### Screening crystals that contain niobium for a set value of density of states near the Fermi level

Candidates from a set of 10 crystals that contain niobium are calculated in turn, with r2SCAN in VASP, until one has a density of states near the Fermi level within 0.03 states/eV per atom of 0.35 states/eV per atom. Relaxation of the structures was done separately, with PBEsol, before the present calculations.

Known values of mean atomic mass for the candidates are listed below.

```
candidate          mean atomic mass (u)
TiNbO4 (I-4m2)                    34.13
ZrNbF6 (Fm-3m)                    37.26
NbSi2 (P6_422)                    49.69
Ta3Nb3Si2 (R32)                  109.72
NbCo2Ir (P4/mmm)                 100.75
TaNb3WC5 (R3m)                    70.36
TiNbMo2 (Imm2)                    83.17
TiNbPb2O6 (Amm2)                  65.12
Nb3AlPtMo3 (Pmm2)                 98.58
Nb2Mo (Fmmm)                      93.92
```

The choice is guided by earlier results for crystals that contain niobium. In these, a higher mean atomic mass mostly accompanies a higher density of states near the Fermi level.

Starting with Ta3Nb3Si2, the result is 1.09 states/eV per atom.

The value lies above the target. Next comes NbSi2, which has a lower mean atomic mass, namely 49.69 u, and gives 0.36 states/eV per atom.

This crystal is the one sought, and the search ends.